### GaP (R-3m): the biaxial strain in the (0001) plane required for a specified density

We searched for the biaxial strain in the (0001) plane that brought the density of GaP (R-3m) to 4.01 g/cm³, within 0.01 g/cm³, using PBE calculations performed with CP2K. The grid of settings comprised -1.5, -0.75, 0, +0.75 and +1.5 % only.

The initial setting was 0 %, giving 3.96 g/cm³.
Because stretching a crystal usually lowers its density, and the result up to that point was too low, −0.75 % was chosen next. It gave 4.01 g/cm³.
With this result inside the tolerance, the search ended.